**Tuning the minimum direct gap of AlGa7N8 (P3m1) by biaxial strain in the (0001) plane**

The minimum direct gap of AlGa7N8 (P3m1) is to be brought to 2.03 eV, within 0.01 eV, by choosing the biaxial strain in the (0001) plane. The calculations use CP2K 2026.2 with PBE. All structures used here had first been relaxed with PBEsol. Calculations can be done at -2, -1, 0, +1 and +2 % and at no other setting.

The first value, obtained at 0 %, is 2.09 eV. This is too high, and one run does not show which way to go, so a second run is made at -1 %. It gives 2.13 eV. Moving the other way, since the last step led away from the target, the next run at +1 % gives 2.03 eV. With this value the target of 2.03 eV is met, and no further run is needed.